Our aim was to locate the thickness of a hydrogen-capped film with (10-10) faces at which SiC (wurtzite) has a band gap of 2.449 eV, allowing a deviation of 0.040 eV, and we did this through a series of PBE+D3(BJ) calculations in VASP. Structural relaxation had already been carried out with PBE before these values were calculated. Only the settings 5.4, 10.7, 16.1 and 21.4 Å were available for runs, and no values between them have been computed.

The first run, at 10.7 Å, gave 2.760 eV.

Since the value was above the target and one run alone gave no indication of direction, we tried 5.4 Å next and obtained 3.446 eV.

Because the last step had led the wrong way, we reversed direction and ran at 16.1 Å, obtaining 2.547 eV.

The direction was right but the step was too small, so the following run went further, to 21.4 Å, where we found 2.456 eV.

That is close enough to the target of 2.449 eV, and no further runs were needed.